# Crystals of space group P3m1: picking a crystal by its elastic constant C44

Which of 14 crystals of space group P3m1 has an elastic constant C44 of 12.62 GPa, within 2.00 GPa? You calculate the elastic constant C44 for one candidate at a time with MACE-MPA-0 in MACE 0.3.16. The following table shows, for each candidate, the mean nearest-neighbour distance that earlier calculations report.

| candidate | mean nearest-neighbour distance (Å) |
|---|---|
| Co2NiSi2 | 2.29 |
| Al3CoAg | 2.48 |
| In3SbAsP | 2.67 |
| InBP2 | 2.14 |
| InCuAg | 2.74 |
| TiPdRuSi6 | 2.47 |
| Co8Ag3Ir3 | 2.55 |
| Ti2TaCN2 | 2.18 |
| Mn3CdSe4 | 2.60 |
| Si12Sn3C | 2.28 |
| GaAlAs2 | 2.48 |
| TiMoCN | 2.16 |
| AlGa5BiAs5 | 2.50 |
| Si11Pb | 2.39 |

We pick candidates with a simple rule that holds for crystals of space group P3m1: a larger mean nearest-neighbour distance usually comes with a lower elastic constant C44.

You start with AlGa5BiAs5, which gives 21.68 GPa. The result lies above the target. You move to a larger mean nearest-neighbour distance and pick Mn3CdSe4 (2.60 Å), which yields 12.01 GPa. That matches the target of 12.62 GPa, and the search ends after two runs.